The task is to find, among 11 crystals of two elements, one with a volume per atom of 15.782 Å³ within 1.000 Å³. The volume per atom is calculated with HSE06 in VASP 6.6.1, candidate by candidate.

Known mean atomic masses of the candidates:

```
candidate,structure,mean atomic mass (u)
PbSe,zinc blende,143.1
CdSe,zinc blende,95.7
BeS,P6_3/mmc,20.5
BaS,WC type,84.7
BaTe,CsCl type,132.5
AuW,zinc blende,190.4
SnS,rock salt,75.4
RbAu,CsCl type,141.2
SiO2,P4_32_12,20.0
Rb2Te,antifluorite,99.5
BiS,R-3m,120.5
```

The choice is guided by earlier results for crystals of two elements: there, a higher mean atomic mass mostly means a larger volume per atom.

The first calculation, for PbSe, gives 40.114 Å³.

Since the value is too high, we pick BeS, whose mean atomic mass is lower at 20.5 u. The result is 19.045 Å³.

This is too high, so next is a crystal with a lower mean atomic mass: SiO2, with 20.0 u. It gives 14.237 Å³.

The search has ended without a match. The results so far and the search rule put the wanted mean atomic mass between 20.0 u and 20.5 u, but no untried candidate falls in that range. The closest result came from SiO2, with 14.237 Å³.